The objective was a median optical transition energy of 14.595 eV (tolerance 0.008 eV) for Kr (fcc), adjusted through the pressure. Runs were done in VASP with r2SCAN+D3(BJ) (shifted to the HISS gap). Only the settings 0, 2, 4, 6 and 8 GPa were available for runs.

The first run, at 0 GPa, gave 14.842 eV. The search started from an end setting, where the value was found to be too high. This left settings on one side only. 4 GPa followed and yielded 14.591 eV. This was within the tolerance, and the search ended after two runs.